One candidate at a time, the minimum direct gap of 11 crystals of space group P4mm is calculated with HSE06 in VASP 6.6.1 until one comes to 4.2 eV, within 0.1 eV. The structures used here come from an earlier relaxation with r2SCAN. Each candidate's mean atomic mass is available in advance, as listed here.

| candidate | mean atomic mass (u) |
|---|---|
| Sr2Cu2SeSF2 | 56 |
| CaZrPb2O6 | 64 |
| Rb2Cu2TeSe | 84 |
| Mg3Pb3Se4S2 | 90 |
| MgZrO3 | 33 |
| Ba2TiSnO6 | 54 |
| Sr2Au2SeSF2 | 90 |
| Na2Mg2SbP | 41 |
| K2Cu2TeSe | 69 |
| Cs2Mg2SbP | 78 |
| BaMg2AsP | 58 |

The choice follows a trend seen in earlier results for crystals of space group P4mm: where the mean atomic mass is higher, the minimum direct gap is mostly smaller.

1. The search starts with Cs2Mg2SbP, which gives 1.6 eV.
2. The result falls short of the target. Next is a crystal with a lower mean atomic mass, MgZrO3 (33 u), which gives 4.2 eV.

This crystal meets the criterion, so no further candidates are checked.